## Target formation energy in crystals that contain strontium

The aim is to find which of 9 crystals that contain strontium has a formation energy of -0.88 eV/atom, within 0.08 eV/atom. The formation energy is calculated for one candidate at a time with HSE06 in VASP. For each candidate, the volume per atom from earlier calculations is given below.

| candidate | structure | volume per atom (Å³) |
|---|---|---|
| SrSnO3 | Imma | 13.2 |
| Sr2TaAlO6 | P4/mmm | 11.9 |
| Sr2TiSnO6 | Fm-3m | 12.6 |
| SrCN2 | R-3m | 17.3 |
| SrZnAsF | P4/nmm | 19.4 |
| SrAu2SiS4 | I222 | 24.4 |
| SrBi2S6 | P-31m | 27.9 |
| SrNiO2 | Cmcm | 14.0 |
| Sr2YFeO6 | Fm-3m | 12.9 |

Among crystals that contain strontium, a larger volume per atom has mostly gone with a higher formation energy in earlier results. The choice of candidates follows this trend.

SrNiO2 is calculated first and gives -2.08 eV/atom.

The result is too low, so the next candidate has a larger volume per atom: SrZnAsF, at 19.4 Å³. It gives -2.04 eV/atom.

Below target. Next is SrBi2S6, chosen for its larger volume per atom (27.9 Å³), with the result -0.26 eV/atom.

Fitting a straight line to the last two points gives a target volume per atom near 24.9 Å³. SrAu2SiS4, with 24.4 Å³, is the nearest candidate left and gives -0.89 eV/atom.

The value falls inside the tolerance. This is the crystal the search was for.